Finding the share of N replaced by C that gives TaNbN2 (C2) the wanted volume per atom

The volume per atom of TaNbN2 (C2) should come to 12.155 Å³, within 0.030 Å³. I searched for the share of N replaced by C that does this, using PBE in VASP. Keep in mind that the settings are limited to 0, 33.3, 66.7, 83.3 and 100 %.

I began with a run at 100 %. It came out at 12.235 Å³.

The first run used a setting at one end of the range, and its value was too high. So only settings on one side are left. Next I tried 83.3 %. It gives 12.144 Å³. This lies within the tolerance of the target. The search took two runs.